The search covers 8 crystals of space group I4/mmm that contain germanium and seeks a density of states near the Fermi level of 0.418 states/eV per atom, within 0.010 states/eV per atom. The density of states near the Fermi level of each candidate is calculated separately with LDA in CP2K. For all candidates, the mean atomic mass is already available, as listed below.

```
candidate  mean atomic mass (u)
LaNi2Ge2                     80
LaCo2Ge2                     80
Si2Ge                        43
Ge2Sn                        88
TiGe2                        64
CaGe2                        62
YCo2Ge2                      70
Cu3Ge                        66
```

Within crystals of space group I4/mmm that contain germanium, earlier results link a higher mean atomic mass to a higher density of states near the Fermi level in most cases. The candidates are chosen accordingly.

The calculation for LaNi2Ge2, taken first, yields 0.767 states/eV per atom. This result is too high, so the next candidate has a lower mean atomic mass: CaGe2, with 62 u. It gives 0.420 states/eV per atom. The search ends with CaGe2, whose value of 0.420 states/eV per atom meets the target after two runs.